Searching crystals that contain vanadium for a given volume per atom

Which of these 10 crystals that contain vanadium has a volume per atom of 13.438 Å³, within 0.200 Å³? We find out by calculating one candidate after another with r2SCAN in the unnamed plane-wave code. For each candidate we already have the mean atomic mass:

```json
[
  {"candidate": "Nb3VC2", "structure": "P3m1", "mean atomic mass (u)": 58.9},
  {"candidate": "NbVO4", "structure": "Cmmm", "mean atomic mass (u)": 34.6},
  {"candidate": "VSiO2", "structure": "R-3m", "mean atomic mass (u)": 27.8},
  {"candidate": "VAlMoGe3", "structure": "Cm", "mean atomic mass (u)": 65.3},
  {"candidate": "VRu3", "structure": "P6_3/mmc", "mean atomic mass (u)": 88.5},
  {"candidate": "Nb2V2CN3", "structure": "Imm2", "mean atomic mass (u)": 42.7},
  {"candidate": "VIrRuGe", "structure": "P4mm", "mean atomic mass (u)": 104.2},
  {"candidate": "TiTaV2C4", "structure": "P2/c", "mean atomic mass (u)": 47.3},
  {"candidate": "VSi2", "structure": "P6_422", "mean atomic mass (u)": 35.7},
  {"candidate": "VGe2", "structure": "I4/mmm", "mean atomic mass (u)": 65.4}
]
```

Earlier results on crystals that contain vanadium link the two properties. Where the mean atomic mass is higher, the volume per atom is mostly larger as well, and this guides which candidate to try.

Starting with Nb2V2CN3, we get a volume per atom of 9.890 Å³. Too low. So next a crystal with a higher mean atomic mass: VRu3, whose mean atomic mass is 88.5 u. It gives 13.425 Å³. This is the crystal that was sought, with a value matching 13.438 Å³.